This study searches for the biaxial strain in the (001) plane that brings the density of Co3Ni2Si10 (Immm) to 5.177 g/cm³, to within 0.010 g/cm³, using PBEsol calculations in Quantum ESPRESSO 7.5. Only the settings -2, -1, 0, +1 and +2 % were available for the runs.

The search begins at 0 %, with a result of 5.051 g/cm³.

At this point the result is too low. It is known that stretching a crystal usually lowers its density. This points the search toward -1 %, where the value is 5.113 g/cm³.

According to a straight line through the previous two runs, the target lies at about -2.0 %. At -2 %, the setting closest to this, the calculation gives 5.178 g/cm³.

That value is close enough to the target of 5.177 g/cm³, and no further runs are needed.